**Matching a required mean nearest-neighbour distance within a set of crystals of space group C2/c**

Among 17 crystals of space group C2/c, a crystal with a mean nearest-neighbour distance of 1.826 Å, within 0.020 Å, was sought. Candidates were calculated one after another using rigid-ion Morse in LAMMPS. For each candidate, the mean atomic mass was known beforehand:

| candidate | mean atomic mass (u) |
|---|---|
| CaZnSi2O6 | 25.76 |
| Ge2SnO6 | 40.00 |
| CaSi2O5 | 22.03 |
| SiGe2SnO8 | 35.00 |
| SrCoGe2O6 | 38.78 |
| ZrSi2O6 | 27.04 |
| SrZnSi2O6 | 30.52 |
| TiGe2O6 | 32.12 |
| SrNiSi2O6 | 29.85 |
| Sr2MnO3 | 46.36 |
| Ba2ZnO3 | 64.67 |
| MgZnO2 | 30.42 |
| CaGeSnO5 | 38.93 |
| CaMgSi2O6 | 21.65 |
| CaSn2O5 | 44.69 |
| CaSiSnO5 | 33.36 |
| SnO2 | 50.24 |

The choice was guided by earlier results for crystals of space group C2/c: in most of them, a higher mean atomic mass came with a larger mean nearest-neighbour distance. The search began with CaGeSnO5, whose mean nearest-neighbour distance came out as 1.856 Å. The value was too high. The search moved to a lower mean atomic mass with SrCoGe2O6 (38.78 u), which gave 1.822 Å. With a result within the tolerance around the target of 1.826 Å, this crystal was taken as the match after two runs.